The minimum direct gap of BeS (zinc blende) depends on the biaxial strain in the plane normal to [001]. Target: 6.12 eV, tolerance 0.01 eV. Each run is an r2SCAN calculation in the unnamed plane-wave code. The calculations cover -3, -2.5, -2, -1.5, -1, -0.5 and 0 %. No other settings are available.

First run, at 0 %: 6.22 eV. Run one was made at an extreme setting and came out too high. That leaves settings on one side only. −0.5 % is next, with a result of 6.21 eV. The change helped but fell short. A run further out, at −1 %, gives 6.18 eV. The last two points, joined by a straight line, hit the target near −2.00 %. Next run: −2 %. Result: 6.13 eV. This is within the tolerance. The search ends after four runs.